**Searching crystals of three elements for a target shear modulus**

Using PBEsol+D3(BJ) in SIESTA, we calculate the shear modulus of 16 crystals of three elements one after another until one reaches 18.1 GPa within 2.0 GPa.

The following table gives the volume per atom of each candidate as obtained in earlier calculations.

```
candidate  structure  volume per atom (Å³)
In2AsP         P-4m2                26.510
GeSiC2          P3m1                11.094
Cd2HgTe3        P3m1                32.669
Cd2HgSe3        P3m1                27.273
AlIn5P6         P3m1                24.281
MgCdSe2        P-4m2                26.914
Ga3As2P         P3m1                21.645
CdSnO3           R32                12.904
InAlN2          P3m1                12.801
Cd4HgSe5       I-4m2                28.091
MgZnSe2         P3m1                24.156
GaInSe2          R3m                25.560
Na2BrCl       P4/mmm                22.853
Al2SeS           R3m                22.329
GaIn3P4        P-43m                23.776
MgZn3O4        P-43m                11.644
```

In earlier results for crystals of three elements, the shear modulus is mostly lower where the volume per atom is larger. This guides which candidate we examine next. Starting with MgZn3O4, we find a shear modulus of 23.4 GPa. Being above the target, this points to a crystal with a larger volume per atom, and InAlN2, at 12.801 Å³, yields 73.6 GPa. Here InAlN2 breaks the expected trend, ending further from the target, and volume per atom therefore cannot decide alone. The search continues. To bring the value down, we select Al2SeS, whose volume per atom of 22.329 Å³ is larger, and obtain 23.1 GPa. The straight line through the last two results meets the target at a volume per atom of about 23.272 Å³, so Na2BrCl, with 22.853 Å³, comes next. It gives 16.8 GPa. This crystal is the one sought, and the search ends.